For WSnO5 (Pm), the goal is a volume per atom of 14.06 Å³ within 0.04 Å³, and the biaxial strain in the (001) plane that gives it is sought through SevenNet-0 calculations in SevenNet. The available settings were limited to -1.5, -0.75, 0, +0.75 and +1.5 %.

The search begins at 0 %, with a result of 14.27 Å³.

With the value too high, the choice of the next setting follows from the fact that stretching a crystal usually gives it more volume. It is -0.75 %, with a result of 14.09 Å³.

With this value inside the tolerance, the search stops after two runs.